Which of the crystals of space group Imm2 has the wanted Young's modulus

This entry records a search among 11 crystals of space group Imm2 for a Young's modulus of 110.1 GPa, within 10.0 GPa. I run MACE-MPA-0 in MACE 0.3.16 for one candidate at a time. For reference, here is the volume per atom of every candidate from earlier calculations.

```
candidate      volume per atom (Å³)
CoIrRu                        13.20
BeCd2O3                       12.82
AgAu3Bi4O8                    18.56
Si4SnPbC4                     14.11
Ta3As2P                       16.81
Zr4Hf2TiNbO16                 12.73
Co2NiCu                       11.18
VSi4C5                        10.82
AlGaInAs3                     25.47
WMo3C4                        10.28
Si5Sn                         22.76
```

Among crystals of space group Imm2, a larger volume per atom has mostly gone with a lower Young's modulus in earlier results, so I let that guide which candidate to try.

My first calculation is for Co2NiCu. The result is 203.9 GPa.

Too high, so I move to a larger volume per atom and pick Si4SnPbC4 (14.11 Å³). The result is 126.6 GPa.

To bring the value down I go to a larger volume per atom: Ta3As2P at 16.81 Å³ gives 308.9 GPa.

With Ta3As2P the value went the wrong way, contrary to the rule of thumb. The volume per atom alone does not decide it, and I go on. To bring the value down I go to a larger volume per atom: Si5Sn at 22.76 Å³ gives 100.9 GPa.

This is the crystal I was looking for.